The problem is to find which of 8 point defects in crystals that contain indium has a gap between filled and empty levels of 0.272 eV, within 0.020 eV. The gap between filled and empty levels is calculated with r2SCANh in the unnamed plane-wave code, for one candidate at a time.

We begin from the values of change in volume per atom found in earlier calculations, which are given for each candidate in the table.

| candidate | crystal structure | defect | change in volume (%) |
|---|---|---|---|
| ZnIn2SnAs4 | I-42m | P-doped, cell of 32 atoms | -0.7 |
| In3AgP2Se2 | P-4m2 | Tl-doped, cell of 32 atoms | 0.4 |
| InAs | zinc blende | 12.5% B | -7.7 |
| InCuSe2 | I-42d | Re-doped, cell of 32 atoms | -1.7 |
| InN | wurtzite | Na-doped, cell of 48 atoms | 0.8 |
| MgInAg2F7 | Imma | Hg-doped, cell of 44 atoms | -0.1 |
| CrIn2TeO8 | Cmmm | F-doped, cell of 24 atoms | 1.0 |
| GaInTe2 | I4/mcm | 25% S | -4.8 |

Earlier results for point defects in crystals that contain indium show that those with a larger change in volume per atom mostly have a larger gap between filled and empty levels as well. This guides the choice of the next candidate.

The first candidate is Hg-doped MgInAg2F7. Its gap between filled and empty levels comes out as 0.726 eV. Too high a value calls for a smaller change in volume per atom. The next candidate is GaInTe2 with 25% S, at -4.8 %, and it yields 0.403 eV. A linear estimate from the last two results places the target near a change in volume per atom of -6.7 %. The closest remaining candidate is InAs with 12.5% B, with -7.7 %. It yields 0.272 eV. The result matches the target of 0.272 eV within the tolerance, so this is the crystal we were looking for.